Using VASP and PBEsol, a series of runs was performed on LuV4AgO12 (P-1) to locate the biaxial strain in the (001) plane at which its minimum direct gap equals 1.512 eV within 0.006 eV. Only the following settings can be computed: -1, -0.5, 0, +0.5 and +1 %.

Starting at 0 %, the calculation returns 1.479 eV.

The value is too low. To establish which way to move, a further run is made at -0.5 %, with the result 1.449 eV.

According to a straight line through the last two values, the target should be met at roughly +0.55 %. The run at +0.5 %, the nearest setting available, gives 1.511 eV.

This result is close enough to the target, within the stated tolerance, and the search ends at this point.